Selecting among crystals of space group I4/mmm by mean nearest-neighbour distance

Among 13 crystals of space group I4/mmm, we seek one whose mean nearest-neighbour distance is 2.1545 Å within 0.0400 Å, calculating candidates one by one with PBE in SIESTA. The search can draw on the mean atomic mass, which is known for every candidate:

| candidate | mean atomic mass (u) |
|---|---|
| TlCu2Te2 | 117 |
| MgPd3 | 86 |
| SrPd2Sb2 | 109 |
| VCo4Si10 | 38 |
| VO2 | 28 |
| Cu2Ru | 76 |
| Pt2Si | 139 |
| Sr3Ru2O7 | 48 |
| NbGa3 | 76 |
| CaRh2P2 | 62 |
| YNi2B2C | 40 |
| Sr2CrO4 | 42 |
| CaMg2Sn2S5 | 49 |

For crystals of space group I4/mmm, earlier results link a higher mean atomic mass with a larger mean nearest-neighbour distance in most cases, which indicates where to look next. For CaRh2P2, the first candidate, the result is 2.4857 Å. The next candidate, VO2, has a lower mean atomic mass of 28 u, chosen because the last result was too high. Its result is 1.7786 Å. From a linear estimate, the target should correspond to a mean atomic mass of about 46 u. Next is Sr3Ru2O7, whose mean atomic mass of 48 u is nearest to that, giving 2.1410 Å. This crystal is the one sought, which ends the search after three runs.